### Finding the biaxial strain in the (0001) plane that gives SrZrN2 (R-3m) the maximum zone-centre phonon frequency without LO shift I want

The aim is to locate the biaxial strain in the (0001) plane for which the maximum zone-centre phonon frequency without LO shift of SrZrN2 (R-3m) comes to 626.92 cm⁻¹ within 1.00 cm⁻¹, using PET-MAD-S 1.6 in UPET. We can run the calculation at -2.4, -1.6, -0.8 and 0 % and at no other setting.

The search begins at 0 %, which gives 601.28 cm⁻¹.

The first run used the setting at the very end of the range, and its result was too low, so the search continued with the settings on the only side left, beginning with −0.8 %. It gave 609.74 cm⁻¹.

A straight line through the last two runs reaches the target at about −2.42 %. The nearest available setting is −2.4 %, which gives 627.06 cm⁻¹.

This is close enough to the target of 626.92 cm⁻¹, and the search ends after three runs.

Putting the runs together in the order they were made gives the following table.

| strain (%) | max. phonon at Γ, no LO shift (cm⁻¹) |
|---|---|
| 0 | 601.28 |
| −0.8 | 609.74 |
| −2.4 | 627.06 |